**Screening crystals of four elements to match a target formation energy**

In this example we had 12 crystals of four elements and wanted to find one with a formation energy of -1.52 eV/atom, within 0.09 eV/atom. We calculated the formation energy with PBEsol in GPAW, one candidate at a time. To guide the search, we used the mean atomic mass, which was already known for all candidates. The table below gives it.

| candidate | structure | mean atomic mass (u) |
|---|---|---|
| Mg2HfSnO6 | P4/mmm | 44.2 |
| Cs2TaAgS4 | Fddd | 85.4 |
| Si4Ge4Sn3Pb | P1 | 80.5 |
| ZnCdSiTe4 | Ama2 | 102.3 |
| Mn3In2Ru3C2 | P-4m2 | 72.2 |
| Y3Sc2InN6 | Cm | 46.3 |
| Mg2Sn2SeS3 | Cm | 57.6 |
| GaInBAs3 | P3m1 | 70.0 |
| Ba3Hf2TiO9 | P4/mmm | 64.1 |
| Zn3CdHgTe5 | Cm | 114.7 |
| MnFe2Ni6Pd3 | Pmm2 | 69.8 |
| TaNb2CN2 | P-6m2 | 67.8 |

From earlier results we knew that, for crystals of four elements, the formation energy mostly rose with the mean atomic mass. So when we needed a higher formation energy, we looked at candidates with a higher mean atomic mass. We began with Si4Ge4Sn3Pb and obtained a formation energy of 0.13 eV/atom. The last value was too high, so we looked for a lower mean atomic mass. With 46.3 u, Y3Sc2InN6 fit, and it gave -1.55 eV/atom. This was the crystal we had been looking for, so the search stopped here.